Goal: the share of Zr replaced by Ti where ZrRe2 (P6_3/mmc)'s density of states near the Fermi level comes to 0.91 states/eV per atom, within 0.01 states/eV per atom. Calculations are done with PBEsol in CP2K 2026.2. Runs are possible only at 0, 25, 50, 75 and 100 %.

Start at 75 %. The result is 1.04 states/eV per atom. This is above the target. With only one run, the direction is unclear. So we also run at 25 %. The result is 0.96 states/eV per atom. The last step went the right way, but not far enough. The next run is at 0 %, further on. It gives 0.91 states/eV per atom. The result is close enough to 0.91 states/eV per atom. The search ends after three runs.